One candidate at a time, PET-OMat-S runs in UPET look for a crystal among 17 crystals of space group P6_3/mmc with a mean nearest-neighbour distance of 2.1797 Å, within 0.0200 Å.

Below, the mean atomic mass of each candidate, known in advance.

| candidate | mean atomic mass (u) |
|---|---|
| TaZn2 | 103.90 |
| SrNiS3 | 48.50 |
| FeRu3 | 89.76 |
| NdAl3NiPd | 65.05 |
| Ta2AlC | 100.22 |
| Nb2PN | 57.70 |
| Ti4SiN3 | 32.70 |
| NiSi | 43.39 |
| PbS | 119.63 |
| InCo2 | 77.56 |
| Mg3Ir | 66.28 |
| Hf2TlC | 143.34 |
| VPbSe3 | 99.01 |
| Nb2InC | 78.16 |
| NaBeAs | 35.64 |
| Hf2S | 129.68 |
| MgGaAu2 | 121.99 |

Since a higher mean atomic mass has mostly meant a larger mean nearest-neighbour distance for crystals of space group P6_3/mmc in earlier results, the next candidate is picked by its mean atomic mass.

Starting with NaBeAs, the calculated mean nearest-neighbour distance is 2.5305 Å. To come down, the next choice is Ti4SiN3, whose mean atomic mass of 32.70 u is lower. It gives 2.1717 Å. That matches the target of 2.1797 Å, so this is the crystal sought, found after two runs.